Which pressure puts the band gap of HgI (I4/mmm) at 1.407 eV, allowing 0.030 eV either way? Runs with LDA in GPAW provide the answer. A separate method, HSE06+D3, was used to relax the structures first. The calculations could be run only at 0, 0.5, 1 and 2 GPa.

The search begins at 1 GPa, which gives 1.232 eV. So far the value is too low. To learn which way to move, we also run at 0 GPa. That gives 1.582 eV. A linear estimate from the last two runs puts the target near 0.50 GPa. We run at 0.5 GPa, the nearest setting. The result is 1.394 eV. That is within the tolerance, so the search ends here.